The question addressed here is what biaxial strain in the (0001) plane gives Ga4TeSe3 (P3m1) a volume per atom of 25.98 Å³, to within 0.04 Å³. Each step is a calculation with PET-OMat-S+D3(BJ), carried out in UPET. The available settings are limited to 0, +0.8, +1.6 and +2.4 %.

The search begins at +1.6 %, which yields 26.25 Å³.

The value so far is too high. Since stretching a crystal usually gives it more volume, the next run used +0.8 %, which gave 25.97 Å³.

The value is accepted, being within the tolerance, and the search ends.

An interpolation between the calculated points places exactly 25.98 Å³ at about +0.829 %.